# Finding the strain along [0001] under uniaxial stress that gives Ba3N (P6_3/mcm) a chosen volume per atom

For Ba3N (P6_3/mcm), the question is which strain along [0001] under uniaxial stress brings the volume per atom to 45.1 Å³, within 0.1 Å³. Runs with PBE+D3 in CP2K 2026.2 settle it. We are restricted to the settings -1, -0.5, 0, +0.5 and +1 %, since these are the only ones for which calculations can be run.

Starting at 0 %, we find 44.8 Å³.

It helps here to recall that stretching a crystal usually gives it more volume. The value obtained so far is too low, so the next run uses +1 %, on the side this indicates, and yields 45.1 Å³.

This lies within the tolerance of the target, so the search ends after two runs.